### The strain normal to the plane of Bi2Te3 (R-3m) as a function of biaxial strain in the (0001) plane

We want to find the biaxial strain in the (0001) plane at which the strain normal to the plane of Bi2Te3 (R-3m) comes to 0.970 %, to within 0.200 %, and use LDA calculations in CP2K 2026.2 for this purpose. Runs exist for -1.6, -0.8, +0.8 and +1.6 % and for no other settings, so the question has to be answered on this grid.

The first run, at +0.8 %, gives -0.888 %. As a crystal that is stretched in a plane usually gets thinner across it, and the present value is too low, the search moves towards -1.6 %. With this setting we obtain 1.795 %. A straight line through the last two runs reaches the target at about -0.86 %. The nearest setting available is -0.8 %, which gives 0.894 %. This result is close enough to the target of 0.970 %, and the search stops after three runs.